**Strain along [0001] under uniaxial stress that gives MoSe2 (P6_3/mmc) the wanted density**

For MoSe2 (P6_3/mmc), the density depends on the strain along [0001] under uniaxial stress. This search finds the strain along [0001] under uniaxial stress that gives a density of 6.99 g/cm³, within 0.01 g/cm³. The calculations are done with PBE+D3(BJ) in VASP. Only the settings -1, 0, +1 and +2 % are available for runs.

The starting setting is 0 %. The calculated value there is 7.12 g/cm³. The value so far is too high. Since stretching a crystal usually lowers its density, the next setting is taken from the side this points to. That setting is +1 %. It gives 7.06 g/cm³. The linear estimate through the two latest points is +2.2 %. Rounded to an available setting, this is +2 %. The calculation there gives 6.99 g/cm³. This meets the tolerance. The workflow ends the search.

Each run of the workflow has one row in the table below. The rows keep the order of the runs.

```
strain (%)  density (g/cm³)
0                      7.12
1                      7.06
2                      6.99
```